Target: a mean nearest-neighbour distance of 2.425 Å ± 0.002 Å for Si6GeSn (Cm). Runs with PBE in GPAW vary the biaxial strain in the (010) plane until the target is met. Runs are possible only at -0.8, 0, +0.8 and +1.6 %.

We start at 0 % and get 2.404 Å. The current result is too low. It is known that stretching a crystal usually moves its atoms apart. This points to +0.8 %, which gives 2.414 Å. A straight line through the last two runs reaches the target near +1.68 %. The nearest available setting is +1.6 %, which gives 2.425 Å. With this result inside the tolerance, the search ends. It takes three runs in all.